### Searching crystals of four elements for a given effective hole mass

Here the task is to find, among 11 crystals of four elements, a crystal whose effective hole mass is 0.59 mₑ, with a tolerance of 0.06 mₑ. Each candidate is calculated separately with EV93, running VASP 6.6.1. For the structures I relied on a prior relaxation with r2SCAN, a separate method from the one behind these numbers. Here is the band gap of each candidate, as found in earlier calculations.

| candidate | band gap (eV) |
|---|---|
| Mg2AlCuTe4 (I-42m) | 1.9 |
| Mg2CdSeS2 (Cmc2_1) | 3.1 |
| CdHg2SeS2 (Cmc2_1) | 0.5 |
| Ca8BiAs3O2 (Amm2) | 1.3 |
| CuAgBi2O4 (P-6m2) | 0.8 |
| Ca8Bi3AsO2 (Amm2) | 1.1 |
| Zn2CdHgSe4 (R3m) | 0.7 |
| Ti2SiGeO8 (I-4m2) | 2.8 |
| MgGeSnS3 (P3m1) | 0.5 |
| Cd4HgTe3Se2 (R3m) | 0.5 |
| AlGaAu2S4 (I-4) | 0.9 |

I rely on a pattern seen earlier for crystals of four elements: those with a larger band gap mostly show a larger effective hole mass.

My first choice is Ca8Bi3AsO2, with a result of 0.25 mₑ.

The value falls short, so I look for a larger band gap and pick Ca8BiAs3O2, at 1.3 eV. Its result is 0.33 mₑ.

A linear estimate from the last two runs gives a band gap of about 1.9 eV. The closest candidate still available is Mg2AlCuTe4, at 1.9 eV, and it comes out at 0.62 mₑ.

The result lies within the tolerance of the target, which makes this the crystal I wanted.